Finding the biaxial strain in the (0001) plane that gives GeTe (R3m) a chosen volume per atom

The biaxial strain in the (0001) plane is varied until the volume per atom of GeTe (R3m), calculated with r2SCAN in GPAW, lies within 0.04 Å³ of 27.97 Å³. Calculations are available only at -1.6, -0.8, 0, +0.8 and +1.6 %.

The first run, at 0 %, gives 27.63 Å³. +0.8 % comes next and gives 27.85 Å³. It was chosen because the value so far is too low and stretching a crystal usually gives it more volume. A straight line through the last two runs reaches the target at about +1.24 %. The nearest available setting, +1.6 %, gives 28.07 Å³. No setting meets the target of 27.97 Å³. It lies between the results for +0.8 % and +1.6 %, and the closer of these is +1.6 % with 28.07 Å³. Linear interpolation places the target near +1.24 %.